We look for the biaxial strain in its plane that gives GaSe (single layer) an ionisation energy of 5.802 eV, to within 0.005 eV. Each run is a PBE calculation in CP2K. The choice of settings is fixed. Calculations can be done at -0.8, 0, +0.8 and +1.6 %, and at no other values.

The first run, at 0 %, gives 5.766 eV. Too low, then. With one run, the direction is not yet clear. We try +0.8 % next and get 5.735 eV.

Draw a straight line through the last two results. It hits the target at about -0.93 %. We run the nearest setting, -0.8 %, and get 5.801 eV. The result matches 5.802 eV within the tolerance. We stop here.

Below, the same runs are shown as a table, from first to last.

```
strain (%)	ionisation energy (eV)
0	5.766
0.8	5.735
-0.8	5.801
```